## Target band gap in crystals that contain chlorine

The aim is to find which of 13 crystals that contain chlorine has a band gap of 2.421 eV, within 0.200 eV. The band gap is calculated for one candidate at a time with MS2 in VASP 6.6.1. All structures had previously been relaxed with PBE.

The candidates and their known mean atomic mass are as follows.

```
candidate	mean atomic mass (u)
Na4Br3Cl (Pm-3m)	45.9
BiSeCl (Pnma)	107.8
NaCl (rock salt)	29.2
CdSbS2Cl (Pnma)	66.7
Zr2NCl (P-6m2)	58.0
K2SnCl6 (P4/mnc)	45.5
Ag4Br3Cl (Pm-3m)	88.3
K2HgSnCl6 (P4/mmm)	61.0
K2YAuCl6 (Fm-3m)	57.7
MnH4BrClO2 (Cm)	22.9
YAg2AuCl6 (Fm-3m)	71.4
Li4Br3Cl (Pm-3m)	37.9
CsClO3 (Pmn2_1)	43.3
```

The candidates are crystals that contain chlorine. For such crystals that contain chlorine, earlier results link a higher mean atomic mass with a smaller band gap in most cases. The choice relies on this link. The first candidate is CdSbS2Cl, with a band gap of 1.872 eV. Below target. Next is K2HgSnCl6, chosen for its lower mean atomic mass (61.0 u), with the result 0.000 eV. Against the trend, K2HgSnCl6 moves the result away from the target. The search continues, with mean atomic mass treated as a guide rather than a rule. To bring the value up, Li4Br3Cl is calculated next, with a lower mean atomic mass of 37.9 u. It yields 6.073 eV. On a linear estimate, the target corresponds to a mean atomic mass of about 51.8 u. Among the candidates not yet tried, Na4Br3Cl is closest with 45.9 u. Its result is 4.967 eV. Joining the two most recent results by a straight line indicates a mean atomic mass of about 64.3 u. Among those left, Zr2NCl (58.0 u) lies nearest and gives 0.000 eV. Fitting a straight line to the last two points gives a target mean atomic mass near 52.1 u. K2YAuCl6, with 57.7 u, is the nearest candidate left and gives 2.331 eV. The result matches the target of 2.421 eV within the tolerance, so this crystal is the one sought.